## Which biaxial strain in the (0001) plane brings the density of Mg2Cd2TeSe3 (P3m1) to a set value?

You vary the biaxial strain in the (0001) plane for Mg2Cd2TeSe3 (P3m1) until its density comes to 4.525 g/cm³ within 0.008 g/cm³. The calculations run in SevenNet 0.13.0 with SevenNet-0+D3(BJ). Only the settings 0, +1.2, +2.4 and +3.6 % are available for runs.

Run one uses 0 % and returns 4.580 g/cm³. So far the result is too high. We know that stretching a crystal usually lowers its density. This tells us which side to search, and the next run uses +2.4 %, which gives 4.468 g/cm³.

A straight line through the last two runs reaches the target at about +1.2 %. The nearest available setting is +1.2 %, which gives 4.522 g/cm³. With this result the search is complete.